I ran r2SCAN in Quantum ESPRESSO 7.5 to find the strain along [110] under uniaxial stress at which MgF2 (rutile) reaches a minimum direct gap of 7.821 eV. The tolerance was 0.004 eV. The crystal structures had been relaxed beforehand with PBE, a different method from the one used here. The runs are limited to -0.8, 0, +0.8 and +1.6 %.

The first run, at +1.6 %, gives 7.735 eV. Since the first run already used a setting at the end of the range, there was nowhere to go but back. Its value had been too low. I moved to 0 %. That run gives 7.795 eV. A straight line through the last two runs reaches the target at about -0.69 %. The nearest available setting is -0.8 %, which gives 7.824 eV. That result meets the target within the tolerance. No further runs are needed.